For Ga2O3 (C2/m), which biaxial strain in the (001) plane gives a volume per atom of 11.35 Å³? A result within 0.03 Å³ counts. We find out with GFN1-xTB in tblite. The calculations can be done at 0, +1, +2 and +3 %. No other settings are available.

At 0 %, the first run gives 11.18 Å³.

The last value was too low. Since stretching a crystal usually gives it more volume, the right move is toward +1 %. The result there is 11.34 Å³. That is within the tolerance, so the search stops here.